This section looks for a band gap of 5.729 eV, to within 0.100 eV, among 13 crystals of three elements. The band gap of each candidate is computed separately with PBEsol in GPAW. The crystal structures were relaxed beforehand with r2SCAN.

The following table lists the mean atomic mass of each candidate, which is already available.

\begin{tabular}{lrr}
\hline
candidate & structure & mean atomic mass (u) \\
\hline
LiTaO3 & R3c & 47.2 \\
WMoC & Pca2\_1 & 97.3 \\
Pt3IrSi4 & Cm & 111.2 \\
HfTiS4 & P-4m2 & 59.1 \\
Hf2N2O & P2/c & 80.2 \\
HfGa2Ag & P4/mmm & 106.5 \\
ZrGeO4 & P4/nbm & 38.0 \\
AlIn7N8 & P-42m & 58.9 \\
Al2SiO5 & Cmcm & 20.3 \\
Lu2Ga8Cu & P4/mmm & 88.3 \\
Co2CuS4 & spinel & 44.2 \\
ScNbO4 & P-4m2 & 33.6 \\
MgZnO2 & P3m1 & 30.4 \\
\hline
\end{tabular}

The choice is guided by earlier results for crystals of three elements, in which a higher mean atomic mass mostly coincides with a smaller band gap.

1. The search begins with Pt3IrSi4. Its band gap is 0.000 eV.
2. Being below the target, this calls for a lower mean atomic mass. Al2SiO5, at 20.3 u, gives 5.662 eV.

This result lies within the tolerance, so this crystal is the one looked for.